Our goal is an electron affinity of 4.667 eV, within 0.060 eV, among 9 films with (11-20) faces. We run r2SCAN in the unnamed code on one candidate at a time. Before running these calculations, we relaxed all structures with PBE. Here are the band gaps of the candidates, all from earlier calculations.

```
candidate,crystal structure,film,band gap (eV)
CdPbSeS(11-20),R3m,10.6 Å,1.93
Si2GeSn(11-20),P3m1,"6.1 Å, H-capped",2.09
NaLaSeO(11-20),R3m,4.0 Å,3.11
Ge3Sn(11-20),R3m,"8.5 Å, H-capped",0.90
CoAgO2(11-20),P6_3/mmc,5.8 Å,0.48
Ga2SbAs(11-20),R3m,6.4 Å,0.36
LiGaTe2(11-20),R3m,15.4 Å,0.73
AlAgTe2(11-20),R-3m,8.2 Å,2.46
AlInO3(11-20),R3m,9.8 Å,1.78
```

The choice is guided by what earlier results show for films with (11-20) faces: where the band gap is larger, the electron affinity is mostly smaller.

The search begins with Si2GeSn(11-20). Its electron affinity is 3.119 eV.

To bring the result up, we choose Ga2SbAs(11-20), whose band gap of 0.36 eV is smaller. Its result is 4.642 eV.

Its value is close enough to 4.667 eV, which makes it the crystal we wanted. The search took two runs.